GaInCu2S4 (I-42m): the pressure that gives a chosen mean nearest-neighbour distance

Calculations with r2SCAN in VASP are used to find the pressure that brings the mean nearest-neighbour distance of GaInCu2S4 (I-42m) to 2.282 Å, within 0.003 Å. Calculations can be done at 0, 1.5, 3, 4.5 and 6 GPa and at no other setting.

At 0 GPa, the first run gives 2.323 Å. It is known that pressure usually brings the atoms closer together. With the current value too high, the search continues at 1.5 GPa, which yields 2.309 Å. A linear estimate from the last two runs puts the target at about 4.4 GPa. The nearest available setting, 4.5 GPa, gives 2.283 Å. The result lies close enough to 2.282 Å, so the search stops after three runs.